Selection by formation energy among crystals that contain vanadium

The search concerns which of 9 crystals that contain vanadium has a formation energy of -0.4291 eV/atom to within 0.0900 eV/atom. Candidates are evaluated one by one using PBE in the unnamed code. The table below lists the previously known mean atomic mass of each candidate.

```
candidate   structure  mean atomic mass (u)
VInO3             R32                    43
TiNb2VO8         Immm                    34
TaVSe5           I4mm                    90
ZrV2N3         I4/mmm                    39
VNiCu            Imm2                    58
VMoO5            Amm2                    32
YV3O6              R3                    34
V3Ga2Fe3N2      P-4m2                    49
RbYV2O6        P4/mmm                    37
```

Earlier results for crystals that contain vanadium show that a higher mean atomic mass mostly goes with a higher formation energy, and this trend is used to guide the choice of candidates.

Calculation of the first candidate, TaVSe5, gives -0.2399 eV/atom. A lower mean atomic mass is sought next because the value is too high, and VNiCu, with a mean atomic mass of 58 u, gives -0.0871 eV/atom. Against the rule of thumb, VNiCu gives a value further from the target. The mean atomic mass is therefore not the only relevant factor, and further candidates are examined. As the result is too high, V3Ga2Fe3N2 is calculated next, its mean atomic mass of 49 u being lower. It yields -0.4226 eV/atom. This crystal is therefore the one sought, and the search was ended after three runs.